Which of 10 sheets that contain oxygen had an ionisation energy of 8.1 eV, to within 0.1 eV, was determined by calculating one candidate at a time with WC in SIESTA 5.4.2. The mean nearest-neighbour distance of each candidate was known from earlier calculations and is listed in the table below.

```
candidate  mean nearest-neighbour distance (Å)
NiO2                                      1.87
CdMoSeO6                                  1.83
MoO3                                      1.77
AlClO                                     2.02
PdSeO3                                    1.83
PbSeO3                                    1.93
SnO                                       2.26
MgO                                       2.00
CrClO                                     2.08
PbO                                       2.35
```

Since earlier results for sheets that contain oxygen had mostly paired a larger mean nearest-neighbour distance with a lower ionisation energy, this relation was used to pick the next candidate.

The first candidate was PdSeO3, with an ionisation energy of 5.1 eV. The result fell short of the target, and MoO3, whose mean nearest-neighbour distance was 1.77 Å, was chosen for its smaller mean nearest-neighbour distance. It gave 8.2 eV. MoO3 gave 8.2 eV, which met the target of 8.1 eV, and the search ended after two runs.